## The density of states near the Fermi level of NbWTe4 (single layer) as a function of biaxial strain in its plane

The aim here is to find the biaxial strain in its plane that gives NbWTe4 (single layer) a density of states near the Fermi level of 0.454 states/eV per atom, within 0.009 states/eV per atom. I ran the calculations with PBEsol in GPAW 26.7.0 with local orbitals. The geometries were relaxed with r2SCAN in a separate step before I ran these calculations. The settings are limited to -1, 0, +1 and +2 %, so any run has to use one of them.

My first run was at 0 %. It gave 0.388 states/eV per atom. The value is too low, and one run alone does not show the direction. A second run at -1 % gave 0.344 states/eV per atom.

Wrong direction. On the other side, at +1 %, I got 0.450 states/eV per atom. Since this lies within the tolerance, no further runs were needed. The search took three runs in total.